For W2Mo2Te7Se (P3m1) I look for the biaxial strain in the (0001) plane at which the in-plane stress comes to 1.5 GPa, within 0.3 GPa, using rev-vdW-DF2 calculations in Quantum ESPRESSO 7.5. I can only run the calculation at -2, -1, +1 and +2 %, so I will restrict the search to these settings.

At +2 % I obtain 3.0 GPa. Since the value is too high and more stretching needs more tensile stress, I shift to -1 %. The result there is -1.6 GPa.

A linear estimate based on the last two runs points to about +1.0 %. At +1 %, the nearest available setting, the result is 1.5 GPa. That is within the tolerance, so I stop here.